The task: among 9 crystals of three elements, find one with a volume per atom of 18.719 Å³, within 0.500 Å³. Each candidate is calculated in turn with PBEsol in ABINIT.

For every candidate, the mean atomic mass is known in advance:

| candidate | mean atomic mass (u) |
|---|---|
| Sc3Si2Cl (P-3m1) | 38 |
| ZrSi3O8 (P-4m2) | 25 |
| CoAgO2 (P6_3/mmc) | 50 |
| Y2In3N5 (Immm) | 59 |
| ZnCd5S6 (P3m1) | 68 |
| Zr3TiSe8 (P-43m) | 79 |
| KMgBi (P4/nmm) | 91 |
| CeGaO3 (cubic perovskite) | 52 |
| Li5NbO5 (C2/m) | 19 |

A rule from earlier results applies to crystals of three elements. Those with a higher mean atomic mass mostly have a larger volume per atom. So the mean atomic mass guides the choice. We start with KMgBi. The result is 33.027 Å³. That is too high. So a crystal with a lower mean atomic mass comes next: CoAgO2, whose mean atomic mass is 50 u. It gives 10.691 Å³. By a straight line through the last two points, the target needs a mean atomic mass near 65 u. ZnCd5S6 is closest, at 68 u, and gives 23.779 Å³. The linear estimate is a mean atomic mass of about 61 u. Nearest among the rest is Y2In3N5, with 59 u. Its result is 13.335 Å³. Summary of the search: four runs in total, and no crystal found. Judging by the results and the guiding rule, the wanted mean atomic mass lies between 59 u and 68 u. No untried candidate has a value in this interval. Nearest was ZnCd5S6, with 23.779 Å³.